Among 12 crystals of space group R-3m, we look for one with an effective electron mass within 0.02 mₑ of 0.29 mₑ. Calculations with PBEsol in the unnamed code are run for one candidate at a time. From earlier calculations we know the band gap of each candidate. These values are collected below.

| candidate | band gap (eV) |
|---|---|
| HfSn3O8 | 1.132 |
| La3LuZr4O14 | 3.434 |
| Ca3Ta2O8 | 4.080 |
| Si5PbN8 | 0.962 |
| ScGaIn2N4 | 1.168 |
| Ca3LiMgB3N6 | 2.052 |
| K5CuSb2 | 0.849 |
| Ba3Ta2O8 | 4.517 |
| LiScO2 | 3.777 |
| Sc3GaN4 | 0.437 |
| Li2HCl | 3.889 |
| HfTi3O8 | 1.354 |

Earlier results for crystals of space group R-3m show that those with a larger band gap mostly have a larger effective electron mass. This guides the choice.

We begin with HfSn3O8. Its effective electron mass comes out as 0.22 mₑ.

The value falls short of the target, which points to a crystal with a larger band gap. HfTi3O8 has 1.354 eV, and its calculation gives 0.91 mₑ.

The result is above the target. We therefore turn to a crystal with a smaller band gap, namely ScGaIn2N4 (1.168 eV), and obtain 0.29 mₑ.

No further crystals need to be checked, since this one is within the tolerance of the target.